# Searching crystals that contain palladium for a target density

The target is a density of 4.826 g/cm³, with a tolerance of 0.400 g/cm³, among 12 crystals that contain palladium. Each candidate is calculated in turn with PET-MAD-S 1.6 in UPET. The mean atomic mass is already known for every candidate and is listed below.

| candidate | structure | mean atomic mass (u) |
|---|---|---|
| Cu2AuPdSn4 | Pmm2 | 113.17 |
| AlPd3Pb2 | R-3m | 126.77 |
| InAu4Pd2Bi | P4/mmm | 165.56 |
| Li2Pd3SN8 | R-3m | 34.09 |
| Au2PdBi | P4/mmm | 177.34 |
| Cs2PdPt2S4 | C2/m | 98.96 |
| PdSnSb2 | R3m | 117.16 |
| InPd3 | I4/mmm | 108.52 |
| NiPd2RuSi4 | Pm | 60.62 |
| CdPd2 | P6_3/mmc | 108.42 |
| ZnAl6Pd | Pmmm | 41.71 |
| Zn2AuPd | Heusler | 108.54 |

Earlier results for crystals that contain palladium show that those with a higher mean atomic mass mostly have a higher density. This guides the choice of candidates.

The search begins with Au2PdBi, which gives 15.121 g/cm³. With the result too high, ZnAl6Pd follows, having a lower mean atomic mass of 41.71 u. It gives 4.557 g/cm³. This crystal is the one that was looked for, found after two runs.